Question: which of 10 crystals that contain aluminium has a band gap of 5.308 eV, within 0.080 eV? The band gap is calculated one candidate at a time with PBE in CP2K. The calculations used structures previously relaxed with PBEsol.

The mean atomic mass is already known for every candidate:

```
candidate           mean atomic mass (u)
La2AlRuO6 (Fm-3m)                   50.2
ScTaAlGa (Pmm2)                     80.7
MgAl2O4 (spinel)                    20.3
Al3GaP4 (P-43m)                     34.3
Al3Ru (P-6m2)                       45.5
AlIn2As2P5 (R3m)                    56.1
Al10Sb5As2P3 (Pm)                   56.1
BaHfAl2O6 (P4/mmm)                  46.6
Al6NiPt3 (P3m1)                     80.6
Al2SbP (P3m1)                       51.7
```

For crystals that contain aluminium, earlier results link mean atomic mass and band gap: where the mean atomic mass is higher, the band gap is mostly smaller. This sets the order of the search.

First candidate: ScTaAlGa, band gap 0.000 eV. Too low. MgAl2O4, whose mean atomic mass is 20.3 u, is lower in mean atomic mass and gives 5.271 eV. This crystal is the one that was looked for, and the search ends.